For LaAlO3 (R-3c), the share of Al replaced by Pb is sought at which the distance to the site's neighbours equals 2.2210 Å within a tolerance of 0.0200 Å. The calculations use SevenNet-l3i5 in SevenNet. At settings other than 0, 7.14, 12.5 and 25 %, no runs could be done.

A first run is made at 25 %. It gives 2.3148 Å.

The first run was made at one end of the available range of settings, and its value was too high. Only settings on one side therefore remain, and the next run, at 12.5 %, gives 2.2257 Å. This lies within the tolerance, and the search ends after two runs.